### Looking through crystals that contain aluminium for a suitable mean nearest-neighbour distance

Using CP2K with optB88-vdW, the mean nearest-neighbour distance is calculated for one candidate at a time, to find which of 12 crystals that contain aluminium has a value of 2.3822 Å, within 0.0300 Å.

The mean atomic mass of each candidate is already known and is listed in the table below.

```
candidate           mean atomic mass (u)
YAlGaN3 (Cm)                        37.9
GaAlP2 (P-4m2)                      39.7
AlBSbN (Cm)                         43.4
NbCrAlC (P-6m2)                     46.0
AlBPN (Cm)                          20.7
Al3Ga2InP6 (P3m1)                   43.4
YScAlN3 (P3m1)                      33.8
AlCu (R-3m)                         45.3
Al2TeSe2 (R3m)                      67.9
Al3In2Sb2As3 (R3m)                  77.9
AlGaIn2P4 (Pm)                      56.3
Al6GaBiAs6 (R3m)                    63.6
```

Among crystals that contain aluminium, a higher mean atomic mass has mostly been found together with a larger mean nearest-neighbour distance in earlier results, so this helped decide which candidate to try next.

The search starts with YAlGaN3, which gives 1.9780 Å.

This is too low, so the next candidate has a higher mean atomic mass: AlGaIn2P4, with 56.3 u. It gives 2.4342 Å.

The result lies above the target, so AlCu is tried next, as its mean atomic mass is lower (45.3 u). It gives 2.6137 Å.

Here the rule of thumb fails, because the result for AlCu moved away from the target. The mean atomic mass alone does not decide the outcome, so the search continues. Since the result is above the target, a crystal with a lower mean atomic mass is chosen next. This is GaAlP2, whose mean atomic mass is 39.7 u, and it gives 2.3813 Å.

This is within the tolerance of the target, so this crystal is the one that was looked for.